A search for a target transverse strain of AlCoAg (I4mm) by adjusting the strain along [001] under uniaxial stress

For AlCoAg (I4mm), the strain along [001] under uniaxial stress is varied until the transverse strain reaches 0.6 % within 0.1 %, with each run calculated by PBE in Quantum ESPRESSO 7.5. At settings other than -1.6, -0.8, +0.8 and +1.6 %, no runs could be done.

The search begins at −0.8 %, and the result there is 0.3 %. Up to this point the value was too low. It is known that a crystal that is stretched in one direction usually shrinks across it, so the search moved to −1.6 % and obtained 0.6 %. The difference from the target is within the tolerance, and the search was complete after two runs.